## Work function of Co (fcc) tuned by thickness of a film with (001) faces

Calculations with vdW-DF-cx in SIESTA were used to find the thickness of a film with (001) faces that brought the work function of Co (fcc) to 4.561 eV, within 0.005 eV. Geometry: relaxed with PBEsol prior to the calculations recorded here. Settings available for the runs: 5.2, 8.7, 12.1 and 15.6 Å. Nothing in between could be run.

The series began at 8.7 Å, with a result of 4.481 eV. Since the value was too low and one run gave no direction, the next run was placed at 15.6 Å. Result: 4.466 eV.

The last step went the wrong way, so the next run was at 5.2 Å, on the other side. It gave 4.563 eV. That met the target within the tolerance. The search was closed after three runs.